## Finding a crystal with the wanted Debye temperature among crystals that contain tantalum

I was looking for one among 11 crystals that contain tantalum with a Debye temperature of 195.29 K, to within 10.00 K. Each candidate was calculated in turn in SevenNet using SevenNet-0.

The table below lists the volume per atom of each candidate, taken from earlier calculations.

| candidate | structure | volume per atom (Å³) |
|---|---|---|
| TaCdO3 | cubic perovskite | 13.0 |
| TaNbCo4 | P-6m2 | 12.8 |
| K2TaNbO6 | P4/mmm | 13.2 |
| Ta3WMo2 | Amm2 | 17.1 |
| Hf3TaW2N6 | P-6 | 11.7 |
| Ti2TaPd3SiGe2 | Pm | 15.7 |
| Ta5MoC6 | C2/m | 11.1 |
| Ta2NbVO8 | C222 | 13.3 |
| ZrTaMo | Cmmm | 18.7 |
| Ti2TaNbN4 | Pmm2 | 10.3 |
| Sc2TaNbO8 | P2 | 12.0 |

Among crystals that contain tantalum, earlier results showed volume per atom and Debye temperature mostly moving in opposite directions: a larger volume per atom usually meant a lower Debye temperature. This guided the choice.

I started with Ta5MoC6, which gave 427.96 K. Since the value was too high, I went for Ta3WMo2, with a larger volume per atom of 17.1 Å³. It came out at 200.48 K. Since that was close enough to 195.29 K, this crystal was the one sought.